Among 10 sheets that contain tellurium, I look for one whose electron affinity is 3.73 eV within 0.03 eV. Each candidate gets its own WC calculation in SIESTA. I list below the known mean nearest-neighbour distance of the candidates, as obtained in earlier calculations.

| candidate | mean nearest-neighbour distance (Å) |
|---|---|
| GeTe | 2.74 |
| MnBi2Te4 | 2.98 |
| Ga2TeS | 2.45 |
| GeBiSbTe4 | 2.99 |
| CdBi2Te4 | 3.04 |
| Ga4TeSeS2 | 2.42 |
| BiSbTeSe2 | 2.92 |
| InTe | 2.82 |
| BiSb5Te9 | 3.04 |
| PbBi2Te4 | 3.13 |

For sheets that contain tellurium, earlier results link a larger mean nearest-neighbour distance to a larger electron affinity in most cases. I pick candidates with this in mind.

I start with CdBi2Te4, which gives 4.44 eV.

Above the target. A crystal with a smaller mean nearest-neighbour distance comes next, GeTe with 2.74 Å, giving 3.49 eV.

A straight line through the last two results puts the target at a mean nearest-neighbour distance of about 2.82 Å. Of the candidates left, InTe comes nearest, with 2.82 Å, and it gives 3.73 eV.

With this crystal the search is complete after three runs.